Volume per atom of TaW6Mo (P2/m) as a function of biaxial strain in the (001) plane

The question addressed here is at which biaxial strain in the (001) plane the volume per atom of TaW6Mo (P2/m) comes to 15.572 Å³ within 0.030 Å³. Calculations with PET-OMAD-S in UPET provide the answer. Calculations are available only at the settings -2, -1, 0, +1 and +2 %.

The opening run is made at +1 % and gives 16.029 Å³.

Physical reasoning fixes the next step. The present value is too high, and stretching a crystal usually gives it more volume, so the search continues with −1 %, giving 15.703 Å³.

The last two runs, joined by a straight line, point to roughly −1.8 %. At −2 %, the closest setting that can be used, the result is 15.552 Å³.

This satisfies the tolerance, which concludes the search.